Which of these 12 crystals of space group Cmmm has a band gap of 1.75 eV, within 0.20 eV? We find out by calculating band gap for one candidate after another with HSE06@PBE in GPAW. The atomic positions and cells were relaxed with PBEsol first. For guidance, this is the known mean atomic mass of each candidate:

| candidate | mean atomic mass (u) |
|---|---|
| InTl2Cl3 | 105.0 |
| ZrHfO4 | 55.6 |
| Sr3Zr2HfO9 | 51.2 |
| Cs2Ge2BrCl5 | 66.8 |
| K6ICl5 | 44.9 |
| NbGaO4 | 37.8 |
| Y3GaN4 | 49.1 |
| Mg3PbSe2S2 | 62.8 |
| ZrGeO4 | 38.0 |
| MgZnF4 | 27.6 |
| Cs2Pb2BrCl5 | 93.7 |
| Cs2Sn2BrCl5 | 76.0 |

Looking at earlier results for crystals of space group Cmmm, we see that a higher mean atomic mass usually comes with a smaller band gap. That tells us where to look.

We start with Cs2Ge2BrCl5, and its band gap comes out at 1.12 eV. This is too low. A crystal with a lower mean atomic mass is next. This is Mg3PbSe2S2, with a mean atomic mass of 62.8 u. It gives 1.88 eV. So the search stops here: this crystal is the one, found after two runs.